Using CP2K with LDA, we search for the shear strain between [010] and [001] at which the minimum direct gap of Ga3AlN4 (Pm) equals 2.26 eV to within 0.01 eV. Before these calculations, the structures were relaxed with a different method, PBEsol. Calculations can be run only at the settings 0, +1.5, +3 and +4.5 %.

We start with 0 % and obtain 2.40 eV. Too high at the first, end-of-range setting. That leaves settings on one side only. The next, +1.5 %, gives 2.37 eV. We moved in the right direction but did not go far enough. The next run is at +3 %, further on, and gives 2.32 eV. By a linear estimate through the last two runs, the target lies near +4.8 %. The run at +4.5 %, the nearest available setting, gives 2.26 eV. The result is within the tolerance of the target value, so no further runs are needed. In total the search took four runs.